**Matching a wanted formation energy across crystals of four elements**

Which of 11 crystals of four elements has a formation energy of −3.0331 eV/atom, within 0.1000 eV/atom? We calculate the formation energy for one candidate at a time, with PBE in CP2K. The mean atomic mass needs no new calculation. The table shows it for each candidate.

```
candidate    structure  mean atomic mass (u)
TiAlWMo          F-43m                 88.66
Ti4WCN4           Imm2                 44.33
CaSc2SnO6           R3                 34.47
ZrVSnC            Pmm2                 68.22
LaScAl2O6       P2_1/c                 33.38
Zn3Cd3Se2S4       P3m1                 68.30
Al2In3Sb4As        R3m                 96.04
BaCaHf2O6       P4/mmm                 63.04
CaTi2SnO6         Amm2                 35.05
Zr2HfAl3Ni3       Amm2                 68.66
CaNiGeH         P4/nmm                 43.10
```

Earlier data on crystals of four elements show a trend. Those with a higher mean atomic mass mostly also have a higher formation energy. We let this trend guide the search. We start with ZrVSnC. The result is 0.6288 eV/atom. This is too high. So we pick a crystal with a lower mean atomic mass: LaScAl2O6, with 33.38 u. It gives −3.0360 eV/atom. This is the crystal we are looking for, so the search ends.